This record addresses the following question: at which pressure does the minimum direct gap of GeBi2Te4 (R-3m) reach 0.394 eV, within 0.010 eV? The answer is determined by calculations with rVV10 in Quantum ESPRESSO. Results exist for the settings 0, 2, 4 and 8 GPa only. Intermediate settings were not computed.

The run at 0 GPa, the first of the series, gives 0.460 eV. The search began at the end of the range of settings. That result exceeded the target, which leaves settings in only one direction. Accordingly, 4 GPa followed, with a result of 0.363 eV. From the last two points, a linear estimate puts the target at roughly 2.7 GPa. The nearest setting is 2 GPa, where the result is 0.397 eV. With this result the target of 0.394 eV is met within the tolerance, and the search ends.